### Pressure and the volume per atom of ZnS (zinc blende)

The aim is to find the pressure for which ZnS (zinc blende) has a volume per atom of 17.437 Å³, to within 0.090 Å³. Calculations with PBEsol, carried out in VASP, serve this purpose. Results can be obtained at 0, 2.5, 5, 7.5 and 10 GPa, and at no other settings.

The search begins at 7.5 GPa, where the result is 17.767 Å³. The result so far is too high. The relation that pressure lowers the volume per atom determines the side on which the search continues, and the calculation at 10 GPa yields 17.387 Å³. This value lies within the tolerance, and the search concludes.